## Biaxial strain in the (0001) plane needed for a chosen band gap in GaN (wurtzite)

This entry tracks a search for the biaxial strain in the (0001) plane that brings the band gap of GaN (wurtzite) to 1.95 eV, within 0.01 eV, using PBEsol calculations in VASP 6.6.1. Bear in mind that we can only look at -1.5, -0.75, 0, +0.75 and +1.5 %, since those are the settings for which runs can be done here.

The search begins at 0 %, which gives 1.90 eV. Too low so far, and one point is not enough to choose a direction. The second run, at −1.5 %, gives 1.95 eV. This is within the tolerance of the target, so the search stops here after two runs.